**Search for a prescribed change in volume per atom among point defects in crystals that contain tellurium**

Using VASP with r2SCAN, we screen 12 point defects in crystals that contain tellurium one by one for a change in volume per atom of 3.781 % within 0.100 %.

Previously calculated distances to the site's neighbours of the candidates are given below.

| candidate | crystal structure | defect | mean distance to neighbours (Å) |
|---|---|---|---|
| GaAgTe2 | I-42d | Al-doped, cell of 32 atoms | 2.63 |
| HgCdTe2 | R3m | Ga-doped, cell of 28 atoms | 2.69 |
| Ge2Sn2Te3Se | Cm | 8.33% Br | 3.23 |
| AlAgTe2 | I-42d | 12.5% Hg | 2.96 |
| Cd3Hg2Te3Se2 | R3m | Ag-doped, cell of 30 atoms | 2.74 |
| Zn4HgTe5 | I-4 | Cd-doped, cell of 40 atoms | 2.82 |
| GaInTe2 | R-3m | Sn-doped, cell of 28 atoms | 3.09 |
| LaTeCl | P4/nmm | 25% Ba | 3.31 |
| Re3MoTe4S4 | R3m | P-doped, cell of 24 atoms | 2.37 |
| ReMoTe2S2 | Imm2 | 12.5% P | 2.37 |
| Ag2Te | P2_1/c | 6.25% Pb | 3.21 |
| InTlTe2 | I4/mcm | 25% Pb | 3.01 |

For point defects in crystals that contain tellurium, earlier results link a larger distance to the site's neighbours mostly to a larger change in volume per atom. This guides the selection.

Ge2Sn2Te3Se with 8.33% Br is tried first, with a change in volume per atom of 0.227 %.

This is too low, so a crystal with a larger distance to the site's neighbours follows: LaTeCl with 25% Ba (3.31 Å), giving 3.744 %.

LaTeCl with 25% Ba meets the target with 3.744 %, after two runs.